Searching crystals of space group P6_3/mmc for a target density

Target: a density of 9.39 g/cm³, within 0.10 g/cm³. Candidates: 12 crystals of space group P6_3/mmc. I calculate them one by one with LDA, in SIESTA.

Known mean atomic mass for all candidates:

```
candidate	mean atomic mass (u)
Mg2PtPb	113
RuSe2	86
LiSe	43
ZrSe2	83
ZnSe2	74
InC	63
Ti2Al	41
NaAuS	84
Ge	73
Al3Ir	68
Ti2In	70
Cr2SbTe2	96
```

My choice follows earlier results for crystals of space group P6_3/mmc, in which the density is mostly higher where the mean atomic mass is higher.

First candidate: Cr2SbTe2. Result: 7.10 g/cm³. Below target. The next choice is Mg2PtPb, with a higher mean atomic mass of 113 u, giving 9.37 g/cm³. That matches 9.39 g/cm³, so the search ends here.